The question here is which of 10 crystals of two elements reaches a bulk modulus of 75.62 GPa, within 8.00 GPa. Candidates are calculated one after the other with LDA, using CP2K 2026.2. Previous calculations provide the mean nearest-neighbour distance of each candidate. They are summarised in the table below.

```
candidate,mean nearest-neighbour distance (Å)
InBr (Cmcm),2.96
Bi3Sb (Pm),2.99
Y2Se3 (P-3m1),2.79
SiC3 (P-4m2),1.67
AlSb (rock salt),2.83
SiSn (R-3m),2.52
AlAs (wurtzite),2.44
ScN (zinc blende),2.08
AlP (wurtzite),2.35
SiO2 (I4_1/amd),1.75
```

Within crystals of two elements, previous results show an opposite trend between the two properties: as the mean nearest-neighbour distance increases, the bulk modulus mostly decreases. The next candidate is chosen with this in mind. The search begins with InBr, which gives 27.15 GPa. Too low, so the next choice is Y2Se3, whose mean nearest-neighbour distance is smaller (2.79 Å). The result is 66.11 GPa. The last result is too low, so a crystal with a smaller mean nearest-neighbour distance is next: SiSn, whose mean nearest-neighbour distance is 2.52 Å. It gives 59.39 GPa. The result for SiSn moved away from the target, against the rule of thumb. So the mean nearest-neighbour distance is not all that counts, and the search continues. To bring the result up, the search picks a crystal with a smaller mean nearest-neighbour distance: AlP (2.35 Å). It gives 88.57 GPa. A linear estimate from the last two results places the target near a mean nearest-neighbour distance of 2.43 Å. The closest remaining candidate is AlAs, at 2.44 Å. It gives 74.47 GPa. The search stops here, since this crystal is the one that was looked for.